Crystals of space group P4/nmm: screening by basal-plane product of resistivity and mean free path

Goal: find, among 12 crystals of space group P4/nmm, a crystal whose basal-plane product of resistivity and mean free path is 8.565 ×10⁻¹⁶ Ω m² within 0.400 ×10⁻¹⁶ Ω m². Calculations use r2SCAN in the unnamed code, one candidate at a time. Volumes per atom for each candidate, from earlier calculations:

| candidate | volume per atom (Å³) |
|---|---|
| TaAu | 17.522 |
| ScHfAl | 22.020 |
| CaGaC | 17.549 |
| CaGaO | 16.469 |
| V2Pd | 13.804 |
| ZrTiSi | 17.611 |
| ZrTiGe | 18.476 |
| ZrTaSi | 18.145 |
| TiTaSi | 16.517 |
| HfTaSi | 17.704 |
| ScHfSn | 23.331 |
| AuPt | 16.360 |

For crystals of space group P4/nmm, past results show a larger volume per atom usually together with a larger basal-plane product of resistivity and mean free path. Candidates are picked accordingly. First candidate: ZrTaSi, with a basal-plane product of resistivity and mean free path of 13.709 ×10⁻¹⁶ Ω m². With the value too high, V2Pd comes next for its smaller volume per atom of 13.804 Å³, and it gives 6.955 ×10⁻¹⁶ Ω m². The result lies below the target, so the search moves to a larger volume per atom. AuPt, at 16.360 Å³, gives 7.458 ×10⁻¹⁶ Ω m². Too low. Next is CaGaC, which has a larger volume per atom (17.549 Å³), giving 8.725 ×10⁻¹⁶ Ω m². That matches the target within tolerance, and the search ends with this crystal.